Thickness of a hydrogen-capped film with (110) faces as a route to a target ionisation energy in SiC (zinc blende)

The question here is the thickness of a hydrogen-capped film with (110) faces at which SiC (zinc blende) attains an ionisation energy of 6.051 eV, within 0.004 eV, and it is answered by calculations with PBE0@PBE in GPAW 26.7.0. Before these calculations, the structures were relaxed with another method, PBEsol. Runs could be performed at 6.2, 9.2, 12.3 and 15.4 Å and at no other settings.

To begin with, a run at 15.4 Å gives 6.042 eV.

With the first run placed at the extreme end of the range and its result too low, the search could only move in one direction. 9.2 Å was therefore tried next, giving 6.078 eV.

With the target bracketed by the runs at 9.2 Å and 15.4 Å, the next choice is 12.3 Å. It gives 6.053 eV.

That result is within the tolerance, and no further runs were needed.